Among 12 films with (110) faces, a crystal with an ionisation energy of 10.424 eV, within 0.100 eV, is sought. Candidates are calculated one after the other with HSE06@PBE in GPAW 26.7.0. All calculations were performed on structures previously relaxed with PBEsol.

For each candidate, the band gap has been determined in earlier calculations. These values are collected in the table below.

| candidate | crystal structure | film | band gap (eV) |
|---|---|---|---|
| In5Sb3P2(110) | – | 12 Å, P at the surface | 0.7 |
| GaAlAs2(110) | Pmn2_1 | 7.2 Å | 1.1 |
| Al5As2P3(110) | – | 10 Å, As at the surface | 1.5 |
| GeSe2(110) | I-42d | 8.1 Å | 2.4 |
| ZnF2(110) | rutile | 6.7 Å | 5.8 |
| MgSiN2(110) | I-42d | 11.4 Å | 4.0 |
| SiGe(110) | zinc blende | 7.9 Å, H-capped | 1.8 |
| HfSnS4(110) | Imma | 10.2 Å | 2.0 |
| Si(110) | C2/m | 13.9 Å, H-capped | 1.6 |
| Cs2HfCl6(110) | Fm-3m | 10.9 Å | 5.7 |
| AgGaS2(110) | I-42d | 12.0 Å | 2.7 |
| Rb4HCl3(110) | P4/mmm | 16.1 Å | 3.8 |

Among films with (110) faces, a larger band gap has mostly been found together with a higher ionisation energy in earlier results. The choice of the next candidate is guided by this.

A first calculation was made for GaAlAs2(110), giving 4.680 eV. The value is too low. The search moves to a larger band gap. For ZnF2(110), with 5.8 eV, the result is 10.451 eV. Since this crystal meets the target, it is taken as the result of the search, which required two runs.